The band gap of AlPO4 (P3_121) as a function of strain along [11-20] under uniaxial stress

Using PBEsol in VASP, we search for the strain along [11-20] under uniaxial stress at which AlPO4 (P3_121) has a band gap of 5.57 eV, to within 0.01 eV. Calculations are available only at -1.5, 0, +1.5 and +3 %.

At 0 %, the first calculation yields 5.66 eV. A single run leaves the direction open, and the value is above the target. We therefore calculate at +3 % as well and obtain 5.57 eV. With this, the search for 5.57 eV is complete after two runs.